**On finding a specified transverse speed of sound among crystals that contain rubidium**

The target is a transverse speed of sound of 2.040 km/s, with a tolerance of 0.100 km/s, and the candidates are 12 crystals that contain rubidium. Their transverse speed of sound is calculated individually with SevenNet-l3i5 in SevenNet.

For each candidate, the table below gives the volume per atom obtained in previous calculations.

| candidate | volume per atom (Å³) |
|---|---|
| CsRb3K2Br6 (Cmmm) | 36.908 |
| RbKTa2O6 (C2/m) | 16.775 |
| RbLaHf2O6 (P4/mmm) | 14.198 |
| RbIn6Ag4 (P-6m2) | 25.416 |
| RbLaSn2O6 (P4/mmm) | 14.030 |
| Rb2LuYMg8Sb8 (C2/m) | 30.204 |
| RbLaSn2S6 (P4/mmm) | 25.534 |
| CsRbHfCl6 (F-43m) | 33.118 |
| RbPbI3 (cubic perovskite) | 51.410 |
| Rb4MoS4 (P-43m) | 34.987 |
| RbKNb2O6 (P4/mmm) | 13.554 |
| RbKBr2 (P4/mmm) | 35.077 |

Within crystals that contain rubidium, those with a larger volume per atom have in earlier results mostly shown a lower transverse speed of sound. The next candidate is chosen with this in mind. For CsRb3K2Br6, the first candidate, the calculation gives 1.238 km/s. Too low a result calls for a smaller volume per atom. The candidate Rb2LuYMg8Sb8, at 30.204 Å³, gives 1.985 km/s. The crystal sought has thereby been found, after two runs in total.